Which pressure gives GaInN2 (P3m1) a volume per atom of 13.034 Å³? A deviation of up to 0.030 Å³ is accepted. The volume per atom is calculated with r2SCAN in VASP 6.6.1. Calculations can be done for 0, 2, 4, 6 and 8 GPa and for no other setting.

We start at 8 GPa and get 12.903 Å³. Current value: too low. Because pressure lowers the volume per atom, we move to 4 GPa. Result: 13.192 Å³. By a linear estimate, the target lies at about 6.2 GPa. The closest available setting is 6 GPa, and it gives 13.043 Å³. With 13.043 Å³, the run at 6 GPa meets the target of 13.034 Å³. In total, three runs were needed.